Using the unnamed code with PBEsol, we change the pressure for ZnIn2SnO6 (P-6m2) until its density lies within 0.010 g/cm³ of 6.821 g/cm³. The available settings are 0, 1.5, 3 and 4.5 GPa, and no others.

We start at 1.5 GPa and obtain 6.732 g/cm³. So far the result is too low, and pressure raises the density. The search therefore moves to 3 GPa and obtains 6.795 g/cm³. The value moved toward the target without reaching it. Going further, to 4.5 GPa, gives 6.855 g/cm³. Between the neighbouring settings 3 GPa and 4.5 GPa the result passes 6.821 g/cm³, yet both miss the tolerance. The nearer is 3 GPa at 6.795 g/cm³, and interpolating between them gives roughly 3.6 GPa.

The table lists all runs described above in the order in which they were made.

```
pressure (GPa)  density (g/cm³)
1.5                       6.732
3                         6.795
4.5                       6.855
```